The volume per atom of NiSe (NiAs type) depends on the biaxial strain in the (11-20) plane. Target: 14.484 Å³, tolerance 0.020 Å³. Each run is an LDA calculation in VASP. The run grid is fixed at -2, -1, 0, +1 and +2 %. Points between these settings cannot be run.

First run, at −2 %: 14.142 Å³. It is known that stretching a crystal usually gives it more volume. The value is too low, so 0 % is the next setting. It gives 14.373 Å³. A linear estimate puts the target near +1.0 %. The run at +1 %, the nearest available, gives 14.487 Å³. That meets the target of 14.484 Å³ within the tolerance. No further runs are needed.

All runs are listed below in the order they were made.

```
strain (%)	volume per atom (Å³)
-2	14.142
0	14.373
1	14.487
```